Finding a crystal with a chosen density of states near the Fermi level among crystals that contain nitrogen

We look for a crystal among 12 crystals that contain nitrogen whose density of states near the Fermi level is 0.233 states/eV per atom, to within 0.020 states/eV per atom. Each candidate is calculated in turn with PBEsol, using VASP.

Earlier calculations provide the volume per atom for every candidate, as summarised below.

| candidate | structure | volume per atom (Å³) |
|---|---|---|
| CrMoCN | P-6m2 | 8.99 |
| YZr2InN4 | Cmmm | 12.54 |
| VMo2N3 | P-6 | 10.05 |
| Hf2Nb3N5 | I4/mmm | 10.86 |
| YSc2N3 | I4/mmm | 12.32 |
| Hf2CN | P4/mmm | 11.76 |
| ZrTaRuN3 | P-6 | 11.31 |
| PdCu3N | Pm-3m | 11.18 |
| Ga3AsN2 | P3m1 | 14.62 |
| TaNb3VN5 | Cm | 10.24 |
| Al3In2As3N2 | R3m | 19.44 |
| Cd2NF | R-3m | 14.36 |

For crystals that contain nitrogen, previous results indicate that the density of states near the Fermi level is mostly lower where the volume per atom is larger. This trend is used to choose candidates.

1. The search begins with Cd2NF. Its calculated density of states near the Fermi level is 0.160 states/eV per atom.
2. The result lies below the target. We therefore move to a smaller volume per atom and calculate YSc2N3 (12.32 Å³), which yields 0.026 states/eV per atom.
3. The result for YSc2N3 moved away from the target, against the rule of thumb. The volume per atom is evidently not all that counts, and the search continues. Since the value is too low, the next candidate is VMo2N3, with a smaller volume per atom of 10.05 Å³. Its result is 0.827 states/eV per atom.
4. Following a straight line through the last two results, the target should lie near a volume per atom of 11.73 Å³. The closest remaining candidate, Hf2CN at 11.76 Å³, gives 0.216 states/eV per atom.

It matches the target of 0.233 states/eV per atom within the tolerance, and the search stops after four runs.